## A target minimum direct gap among crystals that contain boron

One candidate at a time, vdW-DF-cx calculations in SIESTA give the minimum direct gap of 12 crystals that contain boron, until one reaches 2.3 eV within 0.1 eV. The crystal structures were relaxed beforehand with a different method, rev-vdW-DF2. The table below gives the known mean atomic mass for every candidate.

| candidate | mean atomic mass (u) |
|---|---|
| AlB3N4 (Pm) | 14.43 |
| In3B5N8 (Pmm2) | 31.91 |
| GaB3P2N2 (Pmm2) | 24.01 |
| ScB3N4 (Pm) | 16.68 |
| B8AsN7 (Fmm2) | 16.22 |
| Al3InB2N6 (P3m1) | 25.12 |
| Sc3B5N8 (Pmm2) | 18.81 |
| Al3B5N8 (Pmm2) | 15.44 |
| B8SbN7 (Fmm2) | 19.14 |
| AlBN2 (C2/m) | 16.45 |
| AlBN2 (P3m1) | 16.45 |
| GaB3As2N2 (Pmm2) | 35.00 |

Earlier results for crystals that contain boron show that those with a higher mean atomic mass mostly have a smaller minimum direct gap. The search uses this to choose the next candidate.

First calculated is Sc3B5N8. Its minimum direct gap comes out as 0.5 eV. Since the value is below the target, a crystal with a lower mean atomic mass is chosen next. This is AlB3N4, at 14.43 u, and it gives 3.5 eV. From the last two results, a linear estimate puts the target at about 16.18 u in mean atomic mass. Among those left, B8AsN7 is nearest at 16.22 u, and its result is 2.1 eV. With the value too low, Al3B5N8 follows, with a lower mean atomic mass of 15.44 u. It yields 3.0 eV. The search ends without a match. Based on the results so far and the rule that guided the search, the wanted crystal should have a mean atomic mass between 15.44 u and 16.22 u, but none of the untried candidates falls in this range. The closest result came from B8AsN7, with 2.1 eV.